Search of crystals that contain gallium for a given maximum zone-centre phonon frequency without LO shift

This search looks for a crystal among 10 crystals that contain gallium whose maximum zone-centre phonon frequency without LO shift comes to 651.7 cm⁻¹, to within 20.0 cm⁻¹. Each is calculated in turn with PET-OMAD-S in UPET.

Available beforehand: mean atomic mass for every candidate.

| candidate | structure | mean atomic mass (u) |
|---|---|---|
| ScGaPd2 | Heusler | 81.88 |
| SrGa2H2 | P-3m1 | 45.82 |
| Ti2GaSi | P6_3/mmc | 48.39 |
| Ga2InAsP2 | I-4m2 | 65.19 |
| Ga2BiP | I-42d | 94.85 |
| ScGa2B3As6 | P3m1 | 55.53 |
| Al3GaSb4 | Pm | 79.71 |
| AlGaIn4N6 | P3m1 | 53.34 |
| Sc5GaP6 | P4/mmm | 40.03 |
| TaGa2 | P6/mmm | 106.80 |

Guide for the selection: in earlier results for crystals that contain gallium, mean atomic masses and maximum zone-centre phonon frequencies without LO shift mostly move in opposite directions.

1. Run 1, AlGaIn4N6: 730.4 cm⁻¹.
2. This is too high, so a crystal with a higher mean atomic mass comes next: ScGa2B3As6, whose mean atomic mass is 55.53 u. It gives 654.3 cm⁻¹.

Match found after two runs: this is the crystal that was sought.